Which share of Ge replaced by Sn gives GeSe2 (I-42d) a band gap of 1.15 eV, within 0.01 eV? Runs with PBEsol in the unnamed plane-wave code settle it. The available settings are 0, 25, 50, 75 and 100 %, and no others can be run.

The first run, at 25 %, gives 1.26 eV.

Too high. One point gives no direction, so the next run is at 50 %, with 1.17 eV.

The step helped but not enough. Going further, to 100 %, gives 1.00 eV.

With the target between 50 % and 100 %, 75 % is tried next. It gives 1.11 eV.

Neither neighbour is within the tolerance: 50 % and 75 % bracket 1.15 eV but both miss. Closest: 50 %, at 1.17 eV. A straight line between the two gives roughly 58 %.